Using SevenNet-l3i5 in SevenNet, the density was calculated for one candidate at a time, to find which of 9 crystals of two elements reaches 8.4 g/cm³, within 0.4 g/cm³.

For each candidate the mean atomic mass is already known. It is listed here.

```
candidate,structure,mean atomic mass (u)
GaAg2,P-62m,95
TiCu7,Fm-3m,62
SbAs3,R-3m,87
Co2Ir,Immm,103
CaO,rock salt,28
MgIn3,I4/mmm,92
SiGe3,P3m1,61
Co2Ir,CdI2 type,103
Fe3W,Fm-3m,88
```

Within crystals of two elements, the mean atomic mass and the density have mostly risen together in earlier results: a higher mean atomic mass, a higher density. That helps decide where to look.

A first calculation for Co2Ir (CdI2 type) yields a density of 13.7 g/cm³. Too high, so we looked for a lower mean atomic mass. The choice is TiCu7, whose mean atomic mass is 62 u, and the result is 8.2 g/cm³. The search is finished: this is the crystal that was sought, found after two runs.